The task is to identify which of 12 crystals that contain nitrogen has a bulk modulus of 161.2 GPa, within 7.0 GPa. The bulk modulus is calculated for one candidate at a time with PET-OMAD-S in UPET.

Values of the formation energy from earlier calculations are available for all candidates and are tabulated below.

| candidate | formation energy (eV/atom) |
|---|---|
| Zr2Nb2RuN5 (R3m) | -1.185 |
| In4AsPN2 (P-42m) | 0.055 |
| Y2InN3 (Immm) | -1.191 |
| AlIn3N4 (P3m1) | -0.303 |
| MgPbC2N4 (C2/m) | -0.268 |
| Al2GaBP2N2 (Pm) | -0.585 |
| Sc5Ga2N7 (C2/m) | -1.520 |
| Hf2Mo3N5 (R-3m) | -0.922 |
| KN3 (R-3m) | -0.254 |
| Cu2NCl (C2) | 0.276 |
| YSc2AlN4 (Pmmm) | -1.733 |
| GeSn5N8 (F-43m) | 0.058 |

Among crystals that contain nitrogen, a higher formation energy has in earlier results mostly gone with a lower bulk modulus. The choice of candidates is guided accordingly.

1. The search begins with YSc2AlN4. Its bulk modulus is calculated as 196.0 GPa.
2. The result lies above the target, so Y2InN3 is taken next because of its higher formation energy of -1.191 eV/atom. It gives 161.4 GPa.

This is the crystal in question, and no further candidates are examined.